### A search over the strain along [11-20] under uniaxial stress for a chosen minimum direct gap of AlN (wurtzite)

For AlN (wurtzite), the goal is a minimum direct gap of 4.00 eV within 0.01 eV, and PBEsol calculations in VASP are used to find the strain along [11-20] under uniaxial stress that achieves it. Only the settings 0, +0.8, +1.6 and +2.4 % were available for the calculations, and any answer must be drawn from them.

The search opens with a run at 0 %, which gives 4.11 eV.
With the first run at a limit of the range and its value too high, the search could move in one direction only. It turned next to +1.6 %, and the result was 4.00 eV.
This meets the target of 4.00 eV within the tolerance, and the search stops.